Finding a target volume per atom among crystals that contain aluminium

Target: a volume per atom of 23.15 Å³ ± 0.60 Å³, among 10 crystals that contain aluminium. Each volume per atom is calculated individually with LDA in SIESTA. Known values of the mean atomic mass for the candidates:

```
candidate,mean atomic mass (u)
Al2Cu2TeS3 (C2),50.6
AlCuIr2 (P4/mmm),118.7
AlB6PN6 (Fmm2),14.8
AlIn6As3P4 (R3m),76.0
ScAl3O6 (R3),22.2
LiAlNCl (R3m),20.8
AlCuSb4Te8 (C2/m),114.2
GaAlP2 (P3m1),39.7
AlAs (zinc blende),51.0
AlSb (NiAs type),74.4
```

Among crystals that contain aluminium, a higher mean atomic mass has mostly gone with a larger volume per atom in earlier results. The search uses this to pick candidates.

For LiAlNCl, the first candidate, the calculated volume per atom is 11.73 Å³.

Below the target, so the search turns to a higher mean atomic mass. AlIn6As3P4, at 76.0 u, yields 25.52 Å³.

Joining the last two results by a straight line gives a mean atomic mass of about 66.5 u. AlSb, with 74.4 u, is nearest among those left and yields 22.90 Å³.

This is the crystal the search was looking for.